## Tuning the lattice parameter a of CdSnO2 (P4/nmm) by pressure

Calculations with LDA in SIESTA are used to find the pressure at which CdSnO2 (P4/nmm) attains a lattice parameter a of 3.963 Å, to within 0.001 Å. Calculations are available only at the settings 0, 0.5, 1 and 1.5 GPa.

Starting at 1 GPa, the calculation returns 3.969 Å.

Physical reasoning fixes the next step. The present value is too high, and pressure usually shortens the lattice parameters, so the search continues with 1.5 GPa, giving 3.964 Å. This satisfies the tolerance, which concludes the search.